There are 12 crystals of space group Cm that contain selenium to choose from. We look for one with a shear modulus of 18 GPa, within 1 GPa. The shear modulus is calculated with Stillinger-Weber in LAMMPS, one candidate at a time.

Previous calculations provide the mean nearest-neighbour distance for all candidates. They are listed in the following table.

| candidate | mean nearest-neighbour distance (Å) |
|---|---|
| Cd6Te5Se | 2.74 |
| Zn3HgSe4 | 2.47 |
| Cd2Hg3Te3Se2 | 2.68 |
| Cd3Hg3Te5Se | 2.75 |
| Zn2SeS | 2.38 |
| Hg6TeSe2S3 | 2.57 |
| Cd2SeS | 2.55 |
| Zn6CdHgSe8 | 2.47 |
| Zn6Cd2SeS7 | 2.37 |
| Cd3HgTe2SeS | 2.63 |
| Hg2SeS | 2.56 |
| ZnCd2HgSe4 | 2.54 |

We know something about crystals of space group Cm that contain selenium from earlier results. When their mean nearest-neighbour distance rises, their shear modulus mostly falls. So a candidate with a larger mean nearest-neighbour distance likely has a lower shear modulus.

The first candidate is Hg6TeSe2S3. Its shear modulus comes out as 20 GPa. We are above the target. Next is Cd2Hg3Te3Se2, with a larger mean nearest-neighbour distance of 2.68 Å. Its result is 19 GPa. The tolerance is met. We have found the crystal we were looking for.